The maximum zone-centre phonon frequency without LO shift of HfO2 (rutile) is to be brought to 783.1 cm⁻¹, within 0.7 cm⁻¹, by adjusting the strain along [100] under uniaxial stress. Each setting is calculated with PBEsol using the unnamed plane-wave code. Calculations are available only at the following settings: 0, +1.2, +2.4 and +3.6 %.

The first setting tried is +2.4 %, and the value there is 778.6 cm⁻¹.
The value is too low. As a single run gives no direction, a second is made at +3.6 %, giving 773.8 cm⁻¹.
A straight line through the last two runs reaches the target at about +1.3 %. The nearest available setting is +1.2 %, which gives 783.1 cm⁻¹.
This value is acceptable, being within the tolerance, and the search concludes with three runs in all.